Among 12 crystals that contain tin, we seek one with a formation energy of -1.634 eV/atom to within 0.090 eV/atom, calculating the formation energy with PBEsol in Quantum ESPRESSO for one candidate at a time.

The volume per atom of each candidate, known from earlier calculations, is listed below.

```
candidate	structure	volume per atom (Å³)
RbKSn2O3	R-3m	21.93
Si12GeSn	R3m	21.06
Nb8Ni2SiSn	P422	16.47
Sr2HfSnO6	I4/m	13.36
Nb2SnO6	P-3m1	11.27
ZrSiSnC	Pmn2_1	16.67
HfGeSn4N8	Pm	15.80
CuAgPdSn	F-43m	15.86
NaNbSnBiO6	F-43m	14.24
Pd3Sn2Sb2	Cm	20.58
Cu3Au5Sn8	P-3m1	20.82
Si9Sn5	R3m	24.85
```

Among crystals that contain tin, previous calculations show that a larger volume per atom generally accompanies a higher formation energy. The selection is informed by this correlation. Nb8Ni2SiSn is calculated first and gives -0.198 eV/atom. With the value too high, a smaller volume per atom is sought, and Sr2HfSnO6 (13.36 Å³) is selected. It returns -2.919 eV/atom. A linear estimate based on the two latest results gives a volume per atom of about 14.83 Å³. The closest remaining crystal, NaNbSnBiO6 (14.24 Å³), yields -1.621 eV/atom. The result agrees with -1.634 eV/atom within the tolerance, so this crystal is the one sought.